At what share of N replaced by As is the volume per atom of BN (zinc blende) equal to 5.74 Å³, within 0.40 Å³? HSE06 calculations in VASP 6.6.1 give the answer. The search is limited to 0, 25, 50, 75 and 100 %, as runs at other settings are not possible.

Starting at 50 % gives 9.42 Å³.

That is too high, and one run does not show which way to go. A second run at 75 % gives 11.38 Å³.

The last two results, joined by a straight line, hit the target at about 3 %. A run at 0 %, the nearest setting, gives 5.82 Å³.

This meets the target of 5.74 Å³ within the tolerance, and the search ends after three runs.